Candidates from a set of 9 crystals that contain platinum are calculated one at a time with MACE-MPA-0 in MACE, until one shows a bulk modulus of 274.90 GPa within 4.00 GPa.

Earlier calculations provide the formation energy for every candidate, as the following table shows.

```
candidate          formation energy (eV/atom)
TiNiPdPtSi4 (Pm)                        −0.52
FeCo3Pt4 (P-4m2)                        −0.10
Pt6SiGe2 (P-62m)                        −0.45
CoPtMo6 (Pm-3)                          −0.02
PtIrSiGe (Pmc2_1)                       −0.54
FeAuPt2 (P4/mmm)                        −0.05
Al8Cu2AgPt (C222)                       −0.25
MnNi9Pt2 (P4/mmm)                       −0.07
TiCu9Pt2 (P4/mmm)                       −0.09
```

Among crystals that contain platinum, a higher formation energy mostly goes with a higher bulk modulus in earlier results. We use this trend to choose the next candidate.

A first calculation for TiCu9Pt2 gives 143.30 GPa. This is too low, so we turn to a crystal with a higher formation energy: CoPtMo6, with −0.02 eV/atom, gives 274.27 GPa. This crystal is the one sought, and the search ends.